## Finding the biaxial strain in the (110) plane that gives BP (zinc blende) a target density

At which biaxial strain in the (110) plane does the density of BP (zinc blende) reach 2.971 g/cm³, within 0.008 g/cm³? Calculations with PBE in GPAW answer this. Calculations can be run at -0.75, 0, +0.75 and +1.5 % and at no other settings.

Run 1 at 0 %: 2.948 g/cm³. It is known that stretching a crystal usually lowers its density. As the value so far is too low, -0.75 % is chosen next and yields 2.987 g/cm³. The results for -0.75 % and 0 % bracket 2.971 g/cm³, and no setting lies between them. Both miss the tolerance. -0.75 % is the closer, at 2.987 g/cm³. A straight line through the two results crosses the target at about -0.44 %.